**Zr2TiSiO8 (I-4m2): density against biaxial strain in the (001) plane**

Runs in LAMMPS with rigid-ion Morse are used to find the biaxial strain in the (001) plane at which the density of Zr2TiSiO8 (I-4m2) comes to 4.47 g/cm³, to within 0.01 g/cm³. The choice is restricted to -2, -1, 0, +1 and +2 %.

Starting at 0 %, the value comes out at 4.59 g/cm³. The value so far is too high. Since stretching a crystal usually lowers its density, the next setting is +1 %, on the side this points to. It gives 4.53 g/cm³.

A straight line through the last two runs reaches the target at about +2.0 %. The nearest available setting, +2 %, gives 4.47 g/cm³. The result is within the tolerance. The search is complete after three runs.